### Candidates among crystals that contain nitrogen with a prescribed shear modulus

Sought: a crystal among 13 crystals that contain nitrogen whose shear modulus is 131 GPa, within 7 GPa. The shear modulus is obtained with r2SCAN in the unnamed code, for one candidate at a time. Earlier calculations provide the volume per atom of every candidate. The values are shown below.

| candidate | structure | volume per atom (Å³) |
|---|---|---|
| AlIn3Sb3N | P3m1 | 28.5 |
| Sc3NbN4 | Pm-3m | 11.0 |
| Ti2NbCN2 | P3m1 | 10.1 |
| Lu2Si3N4O3 | P-42_1m | 11.4 |
| TaNb3N4 | P-6m2 | 10.6 |
| Ti2VC2N | I4mm | 9.5 |
| HfRuN | P3m1 | 13.4 |
| TaV2N3 | R32 | 9.3 |
| TiWN | I4_1md | 11.9 |
| Sc3Al2N5 | Immm | 10.2 |
| YScInN3 | P3m1 | 12.9 |
| In5AsP3N | Imm2 | 23.8 |
| Zr2TiTaN4 | P4/mmm | 11.1 |

Among crystals that contain nitrogen, a larger volume per atom has mostly been found together with a lower shear modulus in earlier results, and the selection was guided accordingly.

The first candidate is Sc3NbN4, and its shear modulus comes out as 185 GPa.

With the result too high, HfRuN is taken next, as its volume per atom of 13.4 Å³ is larger. It gives 61 GPa.

A straight line through the last two results puts the target at a volume per atom of about 12.0 Å³. Of the remaining candidates, TiWN comes closest (11.9 Å³), and it gives 135 GPa.

The target of 131 GPa is matched within the tolerance by this crystal, and the search was closed after three runs.